### Searching crystals of space group I-4m2 for a chosen band gap

We looked among 10 crystals of space group I-4m2 for one whose band gap came to 4.7 eV, within 0.2 eV, calculating one candidate after another with PBEsol in ABINIT. Below are the candidates together with their volume per atom, as found in earlier calculations.

| candidate | volume per atom (Å³) |
|---|---|
| In3As2N | 23.248 |
| GaSb2AsP2 | 25.532 |
| MgHg4Te5 | 34.325 |
| ZrHfSi2O8 | 10.770 |
| Cu2AgCl3 | 20.581 |
| AlGa2Sb2P | 25.746 |
| Al3As2N | 17.700 |
| Ga3As2N | 18.336 |
| In2BP3 | 20.078 |
| Hf2TiSiO8 | 11.312 |

This rule held for crystals of space group I-4m2 in earlier results: those with a larger volume per atom mostly had a smaller band gap. It shaped the order of the search. Hf2TiSiO8 was calculated first. Its band gap came to 3.8 eV. The value was too low, pointing to a smaller volume per atom. The next candidate, ZrHfSi2O8 with 10.770 Å³, gave 4.8 eV. The match was close enough to 4.7 eV, and the search among the crystals ended with this one.